The aim is to find which of 9 crystals that contain aluminium has a band gap of 0.899 eV, within 0.100 eV. The band gap is calculated with RPBE in SIESTA, one candidate at a time. All structures had first been relaxed using PBEsol, and these calculations start from the relaxed geometries. Each candidate's mean atomic mass is known beforehand and appears in the following table.

| candidate | mean atomic mass (u) |
|---|---|
| Al3Cu3AgPt5 (P2/m) | 112.90 |
| Al2SbAs (Ima2) | 62.66 |
| InAlSb2 (P4/mmm) | 96.33 |
| Sc3AlN4 (P2/c) | 27.23 |
| Al2GaN3 (Cmc2_1) | 27.62 |
| TaAl3 (I4/mmm) | 65.47 |
| AlN (wurtzite) | 20.49 |
| BaZrAl2O6 (R32) | 37.85 |
| AlIn2AsP2 (P3m1) | 65.58 |

In earlier results for crystals that contain aluminium, those with a higher mean atomic mass mostly had a smaller band gap. The search relies on this trend when choosing candidates.

Starting with Al2GaN3, the search obtains a band gap of 3.623 eV. The value exceeds the target. The next choice is AlIn2AsP2, which has a higher mean atomic mass of 65.58 u, and the calculation gives 0.959 eV. This is close enough to the target of 0.899 eV, and the search among the crystals ends here.